Calculations with PET-MAD-S 1.6 in UPET 0.3.1 are used to find the biaxial strain in the (0001) plane at which In6Sb2As3P (P3m1) has a volume per atom of 29.502 Å³, within 0.070 Å³. The set of permitted settings is limited to -3.6, -2.4, -1.2 and 0 %.

The initial run is made at 0 % and gives 30.015 Å³. It is known that stretching a crystal usually gives it more volume. As the value so far is too high, -2.4 % is the appropriate next setting. It yields 29.070 Å³. The last two runs define a straight line that meets the target at about -1.3 %. The nearest possible setting, -1.2 %, yields 29.544 Å³. With 29.544 Å³ at -1.2 %, the target of 29.502 Å³ is met after three runs.